Pressure needed to reach a target density in Si2Ge5Sn (R3m)

The task is to find the pressure at which Si2Ge5Sn (R3m) has a density of 4.63 g/cm³, to within 0.01 g/cm³. The calculations use GFN1-xTB in tblite 0.8.0. The data set covers the settings 0, 1.5, 3 and 4.5 GPa and no others.

The search starts at 0 GPa, and the value there is 4.54 g/cm³. The value so far is too low. Since pressure raises the density, the next setting to try is 3 GPa, which gives 4.72 g/cm³. The last two results, joined by a straight line, reach the target at about 1.5 GPa. Taking the nearest available setting, 1.5 GPa, gives 4.63 g/cm³. This meets the target within the tolerance, and the search stops after three runs.